The target was an ionisation energy of 5.688 eV for SiC (wurtzite), with a tolerance of 0.009 eV, and the setting to find was the thickness of a hydrogen-capped film with (10-10) faces. All runs used HSE06@PBE in GPAW. The structures were not relaxed in these runs, as that had already been done with r2SCAN. The calculations could only be run at 5.4, 8, 10.7 and 13.4 Å.

My first run was at 10.7 Å. It gave 5.531 eV. The result fell short of the target, and I did not yet know which way to go, so I ran 8 Å next to find out. It gave 5.576 eV. The result had moved toward the target without reaching it, so I pushed on to 5.4 Å and got 5.685 eV. Since that was close enough to 5.688 eV, no further runs were needed.